At which strain along [100] under uniaxial stress does HgRhPb4 (I422) reach a volume per atom of 25.41 Å³, within 0.01 Å³? r2SCAN calculations in VASP 6.6.1 answer this. The search is restricted to the settings -0.75, 0, +0.75 and +1.5 %.

First, at +0.75 %, the result is 25.51 Å³.

Because stretching a crystal usually gives it more volume, a value that is too high calls for -0.75 %. Result: 25.41 Å³.

This is within the tolerance of the target, so the search ends.